**Selecting one of the films with (11-20) faces by its ionisation energy**

This section searches 12 films with (11-20) faces for an ionisation energy of 7.156 eV, with a tolerance of 0.080 eV. The ionisation energy is calculated for each candidate in turn, with HSE06 in VASP. All structures used here had previously been relaxed with PBE.

Earlier calculations give the band gap of each candidate, as listed below.

| candidate | crystal structure | film | band gap (eV) |
|---|---|---|---|
| MgCd2Te3(11-20) | P3m1 | 4.6 Å | 2.98 |
| BeSnAs2(11-20) | R3m | 8.0 Å | 0.93 |
| MnCdS2(11-20) | R3m | 6.1 Å | 2.10 |
| GeTe(11-20) | – | 13 Å, Ge at the surface | 1.04 |
| WO3(11-20) | P6/mmm | 12.4 Å | 1.13 |
| ZnBeO2(11-20) | P3m1 | 8.9 Å | 4.08 |
| In3As2P(11-20) | P3m1 | 8.6 Å | 1.56 |
| Hg2TeSe(11-20) | P3m1 | 6.9 Å | 1.63 |
| MgAl2N2(11-20) | R-3m | 9.1 Å | 1.49 |
| Sn2SeS(11-20) | R-3m | 8.4 Å | 1.46 |
| AlAs(11-20) | wurtzite | 8.1 Å | 2.42 |
| GaInAsP(11-20) | R3m | 4.1 Å | 2.50 |

In earlier results for films with (11-20) faces, band gap and ionisation energy have mostly risen together, a larger band gap going with a higher ionisation energy. This helps decide which candidate to try.

The calculation for GeTe(11-20), the first candidate, gives 5.074 eV. To bring the value up, a crystal with a larger band gap is chosen: MgCd2Te3(11-20), at 2.98 eV. It gives 6.090 eV. Since the value is too low, the search turns to a larger band gap, choosing ZnBeO2(11-20) (4.08 eV). It gives 7.106 eV. This crystal is the one that was looked for, so the search ends after three runs.